# Finding the pressure that gives InCu (R-3m) a chosen volume per atom

The question is at which pressure the volume per atom of InCu (R-3m) reaches 16.0 Å³, within 0.2 Å³. Calculations with PBE in VASP answer it. The calculations cover only the settings 0, 5, 10, 15 and 20 GPa.

The first run, at 10 GPa, gives 16.6 Å³.

So far the value is too high. It is known that pressure lowers the volume per atom. The search therefore moves to 20 GPa, which gives 15.4 Å³.

A straight line through the last two runs reaches the target at about 15.0 GPa. The nearest setting available is 15 GPa. It gives 15.9 Å³.

This is within the tolerance. The search ends here.

For reference, the runs are listed below in the order in which they were made.

| pressure (GPa) | volume per atom (Å³) |
|---|---|
| 10 | 16.6 |
| 20 | 15.4 |
| 15 | 15.9 |